Which of the crystals that contain magnesium has the wanted band gap?

We looked for a crystal among 11 crystals that contain magnesium whose band gap is 4.457 eV, with a tolerance of 0.100 eV. Each candidate was calculated in turn with PBE+D3(BJ) in VASP. The structures we used were relaxed beforehand with a different method, PBE. To guide the search, the table shows the known mean atomic mass of each candidate.

| candidate | structure | mean atomic mass (u) |
|---|---|---|
| MgGeP2 | I-42d | 40 |
| MgCd3S4 | Amm2 | 61 |
| Mg4CdTe4S | Imm2 | 75 |
| Mg4ZnO5 | I4/m | 24 |
| MgCdS2 | P3m1 | 50 |
| MgZn2O3 | P6_3mc | 34 |
| LiMg2Ag | Heusler | 41 |
| MgS | P3m1 | 28 |
| MgO | rock salt | 20 |
| LaMg | CsCl type | 82 |
| Li2Mg4GaAg | P4/mmm | 36 |

Previous results for crystals that contain magnesium suggest that the mean atomic mass and the band gap tend to move in opposite directions: a higher mean atomic mass mostly means a smaller band gap. We let this guide our choice. For Mg4ZnO5, our first candidate, we get a band gap of 3.105 eV. That falls short of the target. Moving to a lower mean atomic mass, we tried MgO at 20 u, which gives 4.431 eV. This matches 4.457 eV within the tolerance, so the search is over.